Screening crystals that contain cobalt by elastic constant C44

To find a crystal with an elastic constant C44 of 101.77 GPa, within 3.00 GPa, among 12 crystals that contain cobalt, we calculate the elastic constant C44 of the candidates one by one, with rigid-ion Morse in LAMMPS. Earlier calculations give the mean nearest-neighbour distance of each candidate, as listed below.

```
candidate,mean nearest-neighbour distance (Å)
TiCo2SnO6 (R3),1.976
ZnCr4CoO8 (F-43m),1.978
MgCo3O4 (P4/mmm),2.121
Sc2CoSnO6 (P-6m2),2.004
ZnCoO2 (P3m1),1.969
MgTi2CoO6 (R3),1.929
Zn5CoO6 (P3m1),1.964
CoNi5O6 (P-3m1),2.098
MgCoO2 (P3m1),1.983
Co2Ni3O5 (R-3m),2.104
Zr2CoNiO6 (R3),2.072
Ti2CoNiO6 (R3),1.927
```

Earlier results for crystals that contain cobalt show that those with a larger mean nearest-neighbour distance mostly have a higher elastic constant C44, and this guides the choice.

The first candidate is ZnCoO2, and its elastic constant C44 comes out as 41.38 GPa.

That is too low, so we turn to a crystal with a larger mean nearest-neighbour distance: MgCo3O4, whose mean nearest-neighbour distance is 2.121 Å. It gives 106.45 GPa.

Treating the last two results as lying on a straight line, we expect the target near a mean nearest-neighbour distance of 2.110 Å. We take Co2Ni3O5, whose mean nearest-neighbour distance of 2.104 Å is closest, and get 102.46 GPa.

The search is complete after three runs, since this crystal meets the requirement.